**The biaxial strain in the (0001) plane at which ZnCdO2 (P3m1) attains a specified volume per atom**

The volume per atom of ZnCdO2 (P3m1) is to be brought to 14.78 Å³, within 0.02 Å³, by adjusting the biaxial strain in the (0001) plane. All runs use PBE in VASP. Results can be obtained at -1, 0, +1 and +2 %. Intermediate or additional settings are not available.

Starting at 0 %, the value obtained is 14.63 Å³. At this stage the result is too low. It is known that stretching a crystal usually gives it more volume. The search therefore moves to +2 %, where the value is 14.93 Å³. A linear estimate from the last two results places the target near +1.0 %. At +1 %, the closest setting available, the value is 14.79 Å³. This lies within the tolerance, and the search ends here.

All runs are summarised in the following table in chronological order.

```
strain (%)	volume per atom (Å³)
0	14.63
2	14.93
1	14.79
```